We want the mean nearest-neighbour distance of AlBAsN (R3m) to be 1.7706 Å, within 0.0005 Å. The question is which strain along [0001] under uniaxial stress gives this. Calculations with PET-OMAD-S+D3(BJ) in UPET answer it. The runs can be done at -3, -2, -1 and 0 %. No other settings are possible.

We start at 0 %. The result is 1.7772 Å.

The value so far is too high. We know that stretching a crystal usually moves its atoms apart. So the next setting is -1 %, on the side this points to. It gives 1.7741 Å.

Fit a straight line to the last two points. The target falls at about -2.1 %. So the next run is at -2 %. It gives 1.7706 Å.

The result lies within the tolerance. We are done after three runs.